From a pool of 9 sheets that contain tellurium, one candidate at a time is calculated with PBE+D3(BJ) in GPAW 26.7.0, with the goal of finding an interlayer binding energy of 0.657 J/m² to within 0.010 J/m².

The candidates are listed below together with their layer spacing, as obtained in earlier calculations.

| candidate | form | layer spacing (Å) |
|---|---|---|
| Tl2GePbTe2 | parallel, Te over Tl | 12.27 |
| GaTe | turned 180°, Te over Ga | 8.37 |
| Y2Te2Se | turned 180°, Te over Te | 10.66 |
| In2TeSe | parallel, Se over Te | 9.35 |
| HfTe2 | parallel, Te over Hf | 6.85 |
| ScSbTe2Se | parallel, Te over Se | 9.85 |
| B2TeS2 | parallel, S over S | 10.01 |
| VTe2 | parallel, Te over V | 6.72 |
| NbTeSe | turned 180°, Se over a hollow | 6.36 |

The choice of candidates is guided by the observation, from earlier results for sheets that contain tellurium, that a larger layer spacing tends to coincide with a lower interlayer binding energy.

HfTe2 is calculated first and gives 0.427 J/m². With the value too low, a smaller layer spacing is sought, and NbTeSe (6.36 Å) is selected. It returns 0.659 J/m². As this matches the target within the tolerance, the crystal sought has been found and the search terminates.